## Setting the density of Ga2TeS2 (I4_1md) through the choice of biaxial strain in the (001) plane

We seek the biaxial strain in the (001) plane at which the density of Ga2TeS2 (I4_1md) reaches 4.36 g/cm³ within 0.01 g/cm³, using calculations with PET-OMat-S+D3(BJ) in UPET. The accessible settings are limited to 0, +0.8, +1.6 and +2.4 %.

A first run at 0 % gives 4.40 g/cm³. The result is too high. It is known that stretching a crystal usually lowers its density, which points to +1.6 %. The run at +1.6 % gives 4.30 g/cm³.

A straight line through the last two runs reaches the target at about +0.64 %. The nearest available setting, +0.8 %, gives 4.35 g/cm³. This meets the target within tolerance, which ends the search.